Among 15 crystals of three elements, I look for one with a maximum zone-centre phonon frequency without LO shift of 233 cm⁻¹, within 20 cm⁻¹, calculating one candidate at a time with PBEsol in the unnamed code. We already have the volume per atom for every candidate from earlier calculations. They are:

| candidate | structure | volume per atom (Å³) |
|---|---|---|
| YAuO2 | R-3m | 16.2 |
| Mg2PN3 | Cmc2_1 | 10.8 |
| Ti2Pb2O5 | P4/mmm | 13.6 |
| CsCu3S2 | C2/m | 18.8 |
| TlBiO3 | Pbcm | 17.3 |
| Ti2InCu | I4/mmm | 16.0 |
| LuCdGe | P6_3mc | 20.4 |
| Nb2CuRu | P4/mmm | 15.1 |
| NaCuSi | P6_3/mmc | 19.5 |
| TiTa4Mo5 | P4/mmm | 16.1 |
| Sc2InN3 | P4/mmm | 11.7 |
| NiSnSb | half-Heusler | 20.5 |
| In2GeTe | I-42d | 32.3 |
| Ba2SiO4 | I4/mmm | 13.7 |
| AlInGe | P6_3/mmc | 22.1 |

For crystals of three elements, earlier results show the maximum zone-centre phonon frequency without LO shift mostly falling as the volume per atom rises. I use this to pick the next candidate. Ba2SiO4 goes first, at 671 cm⁻¹. That is too high, so I take a crystal with a larger volume per atom next: AlInGe, whose volume per atom is 22.1 Å³. It gives 303 cm⁻¹. Too high, so I move to a larger volume per atom. In2GeTe has 32.3 Å³ and comes out at 238 cm⁻¹. That is within the tolerance, so this is the crystal the search was for.